Finding a crystal with the wanted band gap among crystals that contain indium

I looked for a crystal among 15 crystals that contain indium with a band gap of 1.572 eV, give or take 0.100 eV. Each candidate was calculated in turn with HSEsol in VASP. The crystal structures were relaxed with PBEsol before these calculations. This table gives the mean atomic mass of each candidate, known before the search.

| candidate | structure | mean atomic mass (u) |
|---|---|---|
| YSc2InN4 | I-4m2 | 44 |
| GaInSb2 | Pm | 107 |
| AlGaIn2O6 | P-6m2 | 42 |
| GaIn2Sb2As | P3m1 | 103 |
| In2PN | P-4m2 | 69 |
| GaIn2Sb2N | P3m1 | 93 |
| YScInN3 | I4mm | 48 |
| AlIn2N3 | Cmc2_1 | 50 |
| Al3Ga2In3P7N | Cm | 50 |
| GaIn2Cu3O6 | P-3m1 | 49 |
| In4SbP3 | I-42m | 84 |
| ScAlGaInSe6 | R3 | 73 |
| AlGa2InS6 | R3 | 47 |
| CsKInAgCl6 | F-43m | 61 |
| Al3InN4 | P3m1 | 31 |

Among crystals that contain indium, a higher mean atomic mass has mostly gone with a smaller band gap in earlier results, so I let that guide which candidate to try.

I started with AlGaIn2O6, which gives 3.418 eV.

That is too high, so next is a crystal with a higher mean atomic mass: In4SbP3, with 84 u. It gives 0.883 eV.

Drawing a straight line through the last two results points to a mean atomic mass near 73 u. I ran ScAlGaInSe6, with 73 u, and got 1.539 eV.

That is close enough to 1.572 eV, so the search ends with this crystal.